# Search among crystals of two elements for a target transverse speed of sound

This section records a search among 14 crystals of two elements for one with a transverse speed of sound of 2.837 km/s, within 0.100 km/s. Each candidate was calculated in turn with LDA in SIESTA.

Values of the volume per atom from earlier calculations are available for all candidates. They are listed here.

<table>
<tr><th>candidate</th><th>structure</th><th>volume per atom (Å³)</th></tr>
<tr><td>Al2Co</td><td>antifluorite</td><td>14.314</td></tr>
<tr><td>Na3Sb</td><td>P6_3/mmc</td><td>27.384</td></tr>
<tr><td>YSe</td><td>zinc blende</td><td>30.776</td></tr>
<tr><td>InN</td><td>rock salt</td><td>12.393</td></tr>
<tr><td>TaN</td><td>WC type</td><td>10.397</td></tr>
<tr><td>ZrO2</td><td>I4_1/amd</td><td>13.979</td></tr>
<tr><td>Al2Ir</td><td>antifluorite</td><td>16.332</td></tr>
<tr><td>CoGe2</td><td>fluorite</td><td>14.287</td></tr>
<tr><td>CoIr</td><td>P4/mmm</td><td>11.866</td></tr>
<tr><td>Zn2Si</td><td>antifluorite</td><td>15.834</td></tr>
<tr><td>CdO</td><td>wurtzite</td><td>15.694</td></tr>
<tr><td>AlRu</td><td>CsCl type</td><td>12.919</td></tr>
<tr><td>TiC</td><td>rock salt</td><td>9.729</td></tr>
<tr><td>HgTe</td><td>rock salt</td><td>25.601</td></tr>
</table>

I relied on a trend seen in earlier results for crystals of two elements: where the volume per atom is larger, the transverse speed of sound mostly falls.

My first calculation was for CdO. The result is 1.471 km/s.

Since the result is too low, the next candidate has a smaller volume per atom. I chose TaN (10.397 Å³), which gives 4.166 km/s.

A straight line through the last two results puts the target at a volume per atom of about 13.009 Å³. Of the remaining candidates, AlRu comes nearest, at 12.919 Å³. It gives 3.815 km/s.

The result lies above the target, so the next candidate was Al2Co, with a larger volume per atom of 14.314 Å³. Its result is 3.559 km/s.

Outcome of the search: no crystal found. Judging from the results and the rule I followed, the volume per atom of the wanted crystal should lie between 14.314 Å³ and 15.694 Å³, yet no remaining candidate has a value there. Closest result: Al2Co, 3.559 km/s.